**Matching a wanted maximum zone-centre phonon frequency without LO shift within a set of crystals that contain titanium**

We search 14 crystals that contain titanium for a maximum zone-centre phonon frequency without LO shift of 557 cm⁻¹, within 20 cm⁻¹, running AM05 in VASP 6.6.1 for one candidate at a time. The candidates and their mean nearest-neighbour distance, as found in earlier calculations, are these:

```
candidate	mean nearest-neighbour distance (Å)
TiAlNiCu (F-43m)	2.5499
TiSe2 (rutile)	2.4695
TiO2 (P4_2/mnm)	1.9455
TiPdGe (half-Heusler)	2.5456
SrTiO3 (P4mm)	2.0699
Ca2TiSnO6 (P4/mmm)	2.0976
TiNiSb (half-Heusler)	2.5404
TiFe (CsCl type)	2.5234
TiAlCuIr (F-43m)	2.6128
TiN (rock salt)	2.1033
TiRu2Mo (P4/mmm)	2.6146
Ti2Pt2SiGe (P-4m2)	2.5357
TiSn (NiAs type)	2.7818
TiTaMo2 (P4mm)	2.7123
```

Earlier results for crystals that contain titanium point to a trend. A larger mean nearest-neighbour distance mostly comes with a lower maximum zone-centre phonon frequency without LO shift, so we pick candidates accordingly. The calculation for Ti2Pt2SiGe, our first candidate, gives a maximum zone-centre phonon frequency without LO shift of 340 cm⁻¹. The result is below the target, which points to a crystal with a smaller mean nearest-neighbour distance. For TiN, with a mean nearest-neighbour distance of 2.1033 Å, the value obtained is 536 cm⁻¹. From the last two results, a linear estimate places the target at a mean nearest-neighbour distance of about 2.0570 Å. Among the candidates left, SrTiO3 with 2.0699 Å is nearest. It gives 544 cm⁻¹. This crystal meets the target, and the search ends after three runs.